### Locating the biaxial strain in the (001) plane that yields a desired Drude plasma energy for La (fcc)

We determine the biaxial strain in the (001) plane at which La (fcc) attains a Drude plasma energy of 5.958 eV to within 0.020 eV, using PBEsol in VASP. The accessible settings are restricted to -2, -1, 0, +1 and +2 %.

We start at 0 % and obtain 6.100 eV. Too high, but a single point leaves the direction open, so a second run follows at −1 %. It yields 6.162 eV. Drawing a straight line through the last two results points to about +2.3 %. The run at +2 %, closest to this, gives 5.838 eV. A linear estimate from the last two points places the target near +0.9 %. We run the closest setting, +1 %, and obtain 5.957 eV. This lies within the tolerance, and the search ends after four runs.